## Finding a target minimum direct gap for AlN (rock salt) by varying the pressure

We want to find the pressure at which AlN (rock salt) has a minimum direct gap of 5.79 eV, allowing 0.02 eV either way. Each run is a calculation with PBEsol in the unnamed code. Runs are available at 0, 1.5, 3 and 6 GPa and at no other settings.

Our starting point is 0 GPa, which gives 5.63 eV. The value from the first run, made at the end of the range, is too low. The remaining settings all lie on one side, so 1.5 GPa comes next. It yields 5.71 eV. The straight line through our last two points crosses the target near 3.0 GPa. Running at 3 GPa, the closest setting, gives 5.79 eV. This is within the tolerance of the target, so the search ends here after three runs.